## Search over biaxial strain in the (0001) plane for a set volume per atom in In2AuSn2Sb (R3m)

This entry looks for the biaxial strain in the (0001) plane at which In2AuSn2Sb (R3m) has a volume per atom of 28.985 Å³, within 0.060 Å³. The runs use rev-vdW-DF2 in CP2K 2026.2. The settings that can be computed are -1.2, 0, +1.2 and +2.4 %.

The search starts at 0 %. The result there is 29.134 Å³. A value that is too high calls for a change of setting. It is known that stretching a crystal usually gives it more volume. This points to −1.2 %. With −1.2 %, the value is 28.849 Å³. −1.2 % and 0 % are neighbouring settings. The target of 28.985 Å³ lies between their results. Neither result is within the tolerance. The closer one is −1.2 %, with 28.849 Å³. A straight line between the two results reaches 28.985 Å³ at about −0.6 %.